The share of Se replaced by S at which PtSe2 (CdI2 type) attains a density of 7.8 g/cm³, within 0.1 g/cm³, is sought through calculations with r2SCAN+D3(BJ) in VASP. Values exist only at 0, 25, 50, 75 and 100 %, with no intermediate settings.

The search starts at 50 %, with 8.6 g/cm³. As the value is too high and the trend unknown, a second run at 0 % yields 9.4 g/cm³.

By a straight line through the two latest runs, the target lies at about 100 %, so 100 % is next, giving 7.8 g/cm³. The result matches the target of 7.8 g/cm³ within the tolerance, so the search ends after three runs.